A substitution energy of 1.6 eV, to within 0.1 eV, is sought among 12 lead-doped crystals. Each candidate in turn is calculated with PBE+D3(BJ) in GPAW 26.7.0. The following table lists the change in volume per atom of the candidates, drawn from calculations carried out earlier.

| candidate | crystal structure | defect | change in volume (%) |
|---|---|---|---|
| GaTe | P-6m2 | Pb-doped, cell of 32 atoms | 2.01 |
| In2BiSbTe6 | Cm | Pb-doped, cell of 30 atoms | 0.41 |
| VSbS4 | P-6m2 | Pb-doped, cell of 24 atoms | -2.05 |
| BiSe | P-3m1 | Pb-doped, cell of 36 atoms | -0.27 |
| In4TeSe2S | P3m1 | Pb-doped, cell of 32 atoms | 1.29 |
| BiSBr | Pnma | Pb-doped, cell of 24 atoms | -0.38 |
| GaIn3Te2Se2 | P3m1 | Pb-doped, cell of 32 atoms | 1.23 |
| BiTe | P-3m1 | Pb-doped, cell of 36 atoms | 0.23 |
| GaS | P6_3/mmc | Pb-doped, +1% biaxial strain in the (0001) plane, cell of 32 atoms | 0.90 |
| Ga4Se3S | P3m1 | Pb-doped, cell of 32 atoms | 2.31 |
| AlGa5As6 | P3m1 | Pb-doped, cell of 36 atoms | 2.58 |
| VBiS4 | P-6m2 | Pb-doped, cell of 24 atoms | -4.13 |

For lead-doped crystals, previous results indicate that the change in volume per atom and the substitution energy tend to rise together, a larger change in volume per atom mostly accompanying a higher substitution energy. The next candidate is chosen with this in mind.

Beginning with Pb-doped BiSBr, the result is 0.9 eV.

The value is too low. A crystal with a larger change in volume per atom is taken next, Pb-doped In4TeSe2S (1.29 %), and gives 1.1 eV.

That falls short, so the next candidate is Pb-doped AlGa5As6, with a larger change in volume per atom of 2.58 %. The calculation gives 1.6 eV.

The crystal sought has therefore been found, after three runs.